For Cd4TeSe2S (P3m1), the biaxial strain in the (0001) plane that gives an in-plane stress of 1.677 GPa, within 0.200 GPa, is sought with PET-MAD-S 1.6 calculations in UPET 0.3.1. Only the settings -3, -1.5, +1.5 and +3 % are available for runs.

At +3 %, the result is 2.051 GPa.

The current value is too high. As more stretching needs more tensile stress, the search steps to +1.5 % and obtains 1.101 GPa.

Between the neighbouring settings +1.5 % and +3 % the result passes 1.677 GPa, yet neither result is within tolerance. Closest: +3 %, with 2.051 GPa. Interpolating linearly gives about +2.4 %.